Among 10 crystals of space group Pm-3m, we look for a maximum zone-centre phonon frequency without LO shift of 145 cm⁻¹, give or take 10 cm⁻¹. The candidates are calculated one after another using r2SCAN in the unnamed plane-wave code.

For every candidate, the mean atomic mass is already known and listed here.

<table>
<tr><th>candidate</th><th>mean atomic mass (u)</th></tr>
<tr><td>Pd3PtSi8</td><td>61.6</td></tr>
<tr><td>In4Se3S</td><td>91.0</td></tr>
<tr><td>Ti3NbN4</td><td>36.6</td></tr>
<tr><td>Sc3HfN4</td><td>46.2</td></tr>
<tr><td>Ti3AlGe</td><td>48.6</td></tr>
<tr><td>Sc3ZrN4</td><td>35.3</td></tr>
<tr><td>Lu3ScS4</td><td>87.3</td></tr>
<tr><td>Sc4Se3S</td><td>56.1</td></tr>
<tr><td>Sc3TiN4</td><td>29.8</td></tr>
<tr><td>Sc3InN</td><td>52.7</td></tr>
</table>

Among crystals of space group Pm-3m, a higher mean atomic mass has mostly gone with a lower maximum zone-centre phonon frequency without LO shift in earlier results, which helps us decide what to try. First up is Sc3ZrN4. Its maximum zone-centre phonon frequency without LO shift is 542 cm⁻¹. We need to come down, so we try a higher mean atomic mass: In4Se3S at 91.0 u, which gives 152 cm⁻¹. That meets the target of 145 cm⁻¹, and this crystal is the one we were after.